# Tuning the mean nearest-neighbour distance of ZrSi (Cmcm) by share of Zr replaced by Hf

This search looks for the share of Zr replaced by Hf at which ZrSi (Cmcm) has a mean nearest-neighbour distance of 2.595 Å, within 0.001 Å. Each run uses PBE in VASP. Runs are available only at 0, 12.5, 62.5, 87.5 and 100 %.

The first setting is 12.5 %. It gives 2.593 Å. This is too low. One run does not show which way to go, so a second run is made at 0 %. It gives 2.599 Å. The search ends without a match. The target of 2.595 Å falls between the results for 0 % and 12.5 %. These are adjacent settings. Neither is within the tolerance. 12.5 % comes closest, at 2.593 Å. Interpolating linearly gives about 8 %.